**Finding the biaxial strain in the (001) plane at which Pb4TeSe2S (C2/m) reaches a target strain normal to the plane**

Calculations with r2SCAN in VASP 6.6.1 were used to determine the biaxial strain in the (001) plane at which Pb4TeSe2S (C2/m) attains a strain normal to the plane of -1.1 %, within 0.1 %. Only the settings -1.5, -0.75, +0.75 and +1.5 % are accessible in the present set of runs.

At +0.75 %, the initial calculation yields -0.6 %.
At this stage the result was too high. It is known that a crystal that is stretched in a plane usually gets thinner across it, so +1.5 % was chosen next, giving -1.1 %.
The result agrees with the target of -1.1 % within the tolerance, so the search stopped here.